# Screening crystals of space group R3m for a target bulk modulus

Which of 8 crystals of space group R3m reaches a bulk modulus of 49.09 GPa, within 0.80 GPa? To answer this, I computed the bulk modulus of one candidate at a time with PBE in VASP. The mean nearest-neighbour distance of every candidate is known from earlier calculations and is given in the following table.

```
candidate,mean nearest-neighbour distance (Å)
Zn2TeSe,2.5340
Cd2TeSe,2.7317
Hg2TeSe,2.7557
Al3InSb3As,2.6209
Mg2TeS,2.5566
Al5As2P3,2.4063
Al3GaSb3As,2.6127
Zn3Cd2SeS4,2.4320
```

I chose candidates using a trend seen in earlier results for crystals of space group R3m: those with a larger mean nearest-neighbour distance mostly have a lower bulk modulus.

The search opened with Al5As2P3, which yielded 76.16 GPa. This is too high, so I turned to a crystal with a larger mean nearest-neighbour distance: Cd2TeSe, whose mean nearest-neighbour distance is 2.7317 Å. It gave 39.45 GPa. Drawing a straight line through the two most recent points, I expect the target at a mean nearest-neighbour distance of roughly 2.6463 Å. I therefore calculated Al3InSb3As, whose mean nearest-neighbour distance of 2.6209 Å is the closest left, and obtained 49.33 GPa. With this result inside the tolerance, I identified this crystal as the one sought.